At which biaxial strain in the (110) plane does the density of ZnS (zinc blende) come to 4.17 g/cm³, within 0.01 g/cm³? Calculations with PBEsol, run in VASP, are used to find out. Calculations are available only at -1.5, -0.75, 0, +0.75 and +1.5 %.

The initial calculation, at 0 %, returns 4.21 g/cm³.

At this stage the result is too high. It is known that stretching a crystal usually lowers its density, so the search moved to +0.75 %, which gave 4.17 g/cm³.

The result is within the tolerance, and no further runs are needed.